This report tracks a search: we vary the share of Te replaced by Se for K2Te (antifluorite) until its volume per atom reaches 38.534 Å³ within 0.400 Å³, calculating with PBEsol in VASP 6.6.1. We restrict the search to 0, 25, 50, 75 and 100 %, since the setup allows runs at these settings only.

We start at 0 % and get 44.283 Å³.

At the outermost setting the first run gives a value that is too high. The remaining candidates all lie on one side, and the next run, with 25 %, gives 42.348 Å³.

The last two runs define a straight line that meets the target at roughly 74 %. We take 75 %, the nearest available setting, and obtain 38.640 Å³.

This is within the tolerance, so the search ends.